# A crystal with the wanted minimum direct gap among crystals that contain barium

Among 11 crystals that contain barium, I'm looking for one whose minimum direct gap comes to 5.387 eV, within 0.100 eV. Method: PBEsol in the unnamed code, one candidate per run.

From earlier calculations, the formation energy of each candidate is already known:

| candidate | formation energy (eV/atom) |
|---|---|
| BaTiO3 (P2_1/m) | -3.15 |
| Ba2SrTi3O9 (P4/mmm) | -3.23 |
| BaSrHfPbO6 (Pmm2) | -2.56 |
| Ba2LiReO6 (Fm-3m) | -2.46 |
| Ba4AlGa3Si4H4 (P3m1) | -0.49 |
| BaZr2PbO6 (Fm-3m) | -2.93 |
| BaScBO3F2 (P-62c) | -3.34 |
| Ba4Zr3SnO12 (P4/mmm) | -3.12 |
| Ba3MoO6 (C2/m) | -2.64 |
| BaSnS3 (P6_3/mmc) | -1.10 |
| BaO2 (I4/mmm) | -1.99 |

Guide for the choice: in earlier results for crystals that contain barium, those with a higher formation energy mostly have a smaller minimum direct gap.

Starting with BaSrHfPbO6, the calculated minimum direct gap is 1.917 eV.

The result is below the target, so the next candidate should have a lower formation energy. BaScBO3F2 has -3.34 eV/atom and comes out at 5.363 eV.

This result fits, so this crystal is the answer and the search ends.